# Finding the pressure that gives Cu7Rh (P-6m2) the wanted mean nearest-neighbour distance

We look for the pressure at which Cu7Rh (P-6m2) has a mean nearest-neighbour distance of 2.3849 Å, within 0.0030 Å, and run MACE-MPA-0 calculations in MACE to find it. The workflow accepts only 0, 2.5, 5, 7.5 and 10 GPa as settings, so the answer has to come from this list.

We begin with 0 GPa, which gives 2.4020 Å.

The current value is too high. Physics tells us that pressure usually brings the atoms closer together. On that basis we pick 2.5 GPa next and get 2.3836 Å. This lies within the tolerance, so the search stops here after two runs.